Finding the biaxial strain in the (0001) plane at which MnSnO3 (R3c) reaches a target in-plane stress

We search for the biaxial strain in the (0001) plane at which the in-plane stress of MnSnO3 (R3c) equals 3.1 GPa within 0.6 GPa, using PBEsol in the unnamed code. Runs can only be done at -2, -1, +1 and +2 %. Nothing in between is available.

At -2 %, the first calculation yields -6.1 GPa. So far the result is too low. It is known that more stretching needs more tensile stress. This points to +1 % as the next setting, and it gives 3.0 GPa. This meets the tolerance, which ends the search after two runs.